ZnCdSnO4 (Imma): setting the volume per atom by strain along [100] under uniaxial stress

The question is which strain along [100] under uniaxial stress brings the volume per atom of ZnCdSnO4 (Imma) to 12.568 Å³, within 0.010 Å³. Calculations with PBEsol in VASP answer it. Runs are possible only at -4.5, -3, -1.5 and 0 %.

At −1.5 %, the first result is 12.741 Å³.

So far the result is too high. Since stretching a crystal usually gives it more volume, the next setting is −3 %. It gave 12.660 Å³.

A straight line through the last two runs reaches the target near −4.7 %. The nearest available setting is −4.5 %. It gives 12.573 Å³.

This is within the tolerance. The search ends.